### Search over share of In replaced by Al for a target lattice parameter b of GaIn4Sb3As2 (Cm)

It is to be determined at which share of In replaced by Al the lattice parameter b of GaIn4Sb3As2 (Cm) is 4.314 Å, with a tolerance of 0.020 Å. r2SCAN calculations in VASP 6.6.1 are used for this. The choice of setting is confined to 0, 37.5, 50, 87.5 and 100 %, as runs cannot be performed anywhere else.

A first run was made at 100 %, giving 4.234 Å. Since the first run, at an extreme setting, gave a value that was too low, the settings on one side only are left. The next run is made with 87.5 %, giving 4.263 Å. Drawing a straight line through the last two results gives about 66 % for the target. At 50 %, the nearest setting available, 4.342 Å was found. The target of 4.314 Å lies between the results for 50 % and 87.5 %, which are neighbouring settings, but neither result is within the tolerance. The closest result, 4.342 Å, is obtained with 50 %. A straight line between the two results reaches the target at about 63 %.